Crystals of space group P312 screened by density

This search looked among 14 crystals of space group P312 for one with a density of 3.77 g/cm³, within 0.20 g/cm³. Candidates were calculated one after another using PBEsol in VASP.

The following table lists the mean atomic mass of each candidate, which was known before any calculation.

```json
[
  {"candidate": "TaMnAl10", "mean atomic mass (u)": 42.14},
  {"candidate": "TiGeO4", "mean atomic mass (u)": 30.75},
  {"candidate": "TaAl10Re", "mean atomic mass (u)": 53.08},
  {"candidate": "GaBiTeO6", "mean atomic mass (u)": 55.81},
  {"candidate": "Ta6C2N", "mean atomic mass (u)": 124.86},
  {"candidate": "BaNaVF6", "mean atomic mass (u)": 36.14},
  {"candidate": "SiGeO4", "mean atomic mass (u)": 27.45},
  {"candidate": "Al10WMo", "mean atomic mass (u)": 45.80},
  {"candidate": "V6CN2", "mean atomic mass (u)": 38.41},
  {"candidate": "TaNbAl10", "mean atomic mass (u)": 45.31},
  {"candidate": "KPdS6I", "mean atomic mass (u)": 51.64},
  {"candidate": "GaBiSeO6", "mean atomic mass (u)": 50.41},
  {"candidate": "CaCrMoO6", "mean atomic mass (u)": 31.56},
  {"candidate": "Li2FeP2S6", "mean atomic mass (u)": 29.46}
]
```

For crystals of space group P312, earlier results indicated that the density is mostly higher where the mean atomic mass is higher. This was used to pick candidates.

The first candidate was TaNbAl10, with a density of 4.70 g/cm³. The value exceeded the target, so the search moved to a lower mean atomic mass, taking V6CN2 (38.41 u). It gave 6.19 g/cm³. The result for V6CN2 moved away from the target, against the rule of thumb, so the mean atomic mass was not all that mattered. The search continued. To bring the value down, a lower mean atomic mass was needed. SiGeO4, with a mean atomic mass of 27.45 u, came next and gave 2.74 g/cm³. A straight line through the last two results put the target at a mean atomic mass of about 30.72 u. Of the crystals left, TiGeO4 came nearest (30.75 u), and it gave 2.39 g/cm³. Against expectation from the mean atomic mass, the result for TiGeO4 moved away from the target. The search continued with other candidates. Being too low, this pointed to a crystal with a higher mean atomic mass. The choice was BaNaVF6, with 36.14 u, and it gave 3.71 g/cm³. The search ended here, since this crystal was the one being looked for.